We search among 8 crystals that contain oxygen for one with an effective hole mass of 3.861 mₑ. A difference of 0.080 mₑ is allowed. Each candidate is calculated in turn with PBEsol in VASP. We did not relax the structures again. They had been relaxed with LDA before.

The table shows the minimum direct gap for each candidate. These values come from earlier calculations.

| candidate | minimum direct gap (eV) |
|---|---|
| Ge3SnO8 (C2/m) | 1.542 |
| LuTaO4 (Pc) | 3.666 |
| NbInPb2O6 (P4/mmm) | 1.587 |
| Al2O3 (C2/m) | 4.995 |
| InPb2SbO6 (P4/mmm) | 1.735 |
| ScInCdO4 (R3m) | 1.346 |
| Mg2GeSnO6 (R3) | 3.627 |
| ZrHfIn4Si2O14 (Cm) | 2.923 |

Earlier results hold a useful hint for crystals that contain oxygen. Those with a larger minimum direct gap tend to have a larger effective hole mass. So the minimum direct gap guides the search.

We start with LuTaO4. The result is 2.507 mₑ. The result is too low. A crystal with a larger minimum direct gap should help. We choose Al2O3, at 4.995 eV, and get 3.836 mₑ. So this is the crystal we were looking for.